Task: find the strain along [100] under uniaxial stress that brings the density of ZrHfO4 (P-4m2) to 8.085 g/cm³ (tolerance 0.005 g/cm³). Method: PBE, program: GPAW 26.7.0. Admissible settings: -2, -1, 0, +1 and +2 %. No intermediate values can be computed.

First run: 0 %, result 8.113 g/cm³.
The current result is too high. It is known that stretching a crystal usually lowers its density. The search therefore moves to +1 %, which yields 8.086 g/cm³.
The result lies within the tolerance, and the search stops here, after two runs.